Which of 11 crystals of three elements has a mean nearest-neighbour distance of 2.461 Å, within a tolerance of 0.040 Å? To answer this, the mean nearest-neighbour distance of individual candidates is calculated in turn with PET-MAD-S 1.6 in UPET 0.3.1.

The mean atomic mass of each candidate is already known and is listed in the following table.

```json
[
  {"candidate": "BeSO4", "structure": "I-4", "mean atomic mass (u)": 17.51},
  {"candidate": "CuAuSn2", "structure": "R3", "mean atomic mass (u)": 124.48},
  {"candidate": "Al3BN4", "structure": "P3m1", "mean atomic mass (u)": 18.47},
  {"candidate": "Zr3PtS8", "structure": "R-3m", "mean atomic mass (u)": 60.44},
  {"candidate": "Al3BSb4", "structure": "P-4m2", "mean atomic mass (u)": 72.35},
  {"candidate": "ZnSiAs2", "structure": "I-42d", "mean atomic mass (u)": 60.83},
  {"candidate": "In3Cu2Ag5", "structure": "Pm", "mean atomic mass (u)": 101.09},
  {"candidate": "YScO3", "structure": "R3c", "mean atomic mass (u)": 36.37},
  {"candidate": "GaIn5Sb6", "structure": "Cm", "mean atomic mass (u)": 114.53},
  {"candidate": "Si3Ge4Pb", "structure": "Pm", "mean atomic mass (u)": 72.75},
  {"candidate": "CsRbAu2", "structure": "P4/mmm", "mean atomic mass (u)": 153.08}
]
```

The choice of candidates draws on earlier results for crystals of three elements, which indicate that a higher mean atomic mass mostly goes together with a larger mean nearest-neighbour distance. As the first candidate, GaIn5Sb6 is calculated, yielding a mean nearest-neighbour distance of 2.757 Å. The result is above the target, which points to a crystal with a lower mean atomic mass. For In3Cu2Ag5, with a mean atomic mass of 101.09 u, the value obtained is 2.725 Å. To lower the result, a candidate with a lower mean atomic mass is selected, namely Si3Ge4Pb (72.75 u). It yields 2.448 Å. With this result, the crystal sought has been found, the target of 2.461 Å having been met after three runs.